**Search over strain along [010] under uniaxial stress for a target band gap of BiSCl (Pnma)**

Calculations with HSE06@PBE in GPAW are used to find the strain along [010] under uniaxial stress at which the band gap of BiSCl (Pnma) comes to 2.53 eV, within 0.01 eV. The structures used here had been relaxed beforehand with PBE+D3(BJ). For this question, results can be obtained at -4.5, -3, -1.5 and 0 % only.

A first run was made at 0 %, giving 2.41 eV. The first run was made at an end of the available range, and the value obtained was too low. Only settings on one side therefore remain, and −1.5 % is used next. A value of 2.47 eV is obtained. The linear estimate based on the last two runs is about −3.0 %. Since −3 % is the nearest available setting, it was chosen, giving 2.54 eV. The tolerance is met, so the search is ended here.